Finding a crystal with a chosen band gap among crystals that contain germanium

We look for a crystal among 9 crystals that contain germanium whose band gap is 5.9 eV, to within 0.1 eV. Each candidate is calculated in turn with HSEsol, using VASP 6.6.1. These calculations start from structures that had previously been relaxed with PBE+D3(BJ). The following table lists the candidates together with their known mean atomic mass.

```
candidate          mean atomic mass (u)
GeF4 (I4/mmm)                     29.72
ZrGePb2O6 (Amm2)                  67.42
Cr2SiGeTe6 (R3)                   97.03
ZrGePb2O6 (I4mm)                  67.42
Ge2SnSe3S3 (P31m)                 66.34
GeAsSe (Pnna)                     75.51
GeSn3Se8 (P-3m1)                  88.38
ZrGePb2O6 (Pmm2)                  67.42
GeSn2Se6 (P-31m)                  87.10
```

In earlier results for crystals that contain germanium, crystals with a higher mean atomic mass were mostly found to have a smaller band gap. This is taken into account when selecting the next candidate. A first calculation, for ZrGePb2O6 (Amm2), yields 3.2 eV. This is too low, so a crystal with a lower mean atomic mass is next: GeF4, whose mean atomic mass is 29.72 u. It gives 5.9 eV. This crystal therefore meets the requirement, which completes the search.